**Thickness of a film with (001) faces needed for a target mean nearest-neighbour distance of Li2PtF6 (P4_2/mnm)**

Aim: find the thickness of a film with (001) faces at which the mean nearest-neighbour distance of Li2PtF6 (P4_2/mnm) reaches 1.930 Å, within 0.001 Å. Calculations with PET-MAD-S 1.6 in UPET 0.3.1 answer this. The choice of setting is limited to 4.6, 9.2, 13.7 and 18.3 Å.

Start at 13.7 Å. The run gives 1.941 Å.

The value is too high. One run does not show the direction. A second run at 9.2 Å gives 1.930 Å. The result is close enough to the target. No further run is needed.